The question is at which shear strain between [100] and [010] the band gap of Al6Sb3As2P (Cm) reaches 1.07 eV, within 0.01 eV. Calculations with HSE06@PBE in GPAW answer it. Before these calculations, all structures were relaxed with PBEsol. The permitted settings are 0, +0.75, +1.5 and +2.25 %. Runs at other settings are not possible.

At 0 % the result is 1.09 eV. The first setting tried was the outermost one available. The value it produced was too high. Only one direction is left open. The next run uses +1.5 % and returns 1.02 eV. The last two runs define a straight line. It meets the target at about +0.43 %. At +0.75 %, the nearest setting, the value is 1.06 eV. The result matches the target of 1.07 eV within the tolerance. The search stops after three runs.